Finding the biaxial strain in its plane that gives GaSe (single layer) a target maximum zone-centre phonon frequency without LO shift

This search looks for the biaxial strain in its plane at which GaSe (single layer) reaches a maximum zone-centre phonon frequency without LO shift of 306 cm⁻¹, within 1 cm⁻¹. I ran the calculations with PBEsol in Quantum ESPRESSO. In this setup, runs are possible only at 0, +1, +2 and +4 %.

The first run, at +1 %, gave 302 cm⁻¹.

With the value too low and only one run done, I chose +2 % as a probe. It gave 298 cm⁻¹.

From a straight line through the last two runs I expected the target near 0.0 %. The run at 0 %, the nearest setting, gave 305 cm⁻¹.

The result lies within the tolerance of the target, so no further runs are needed.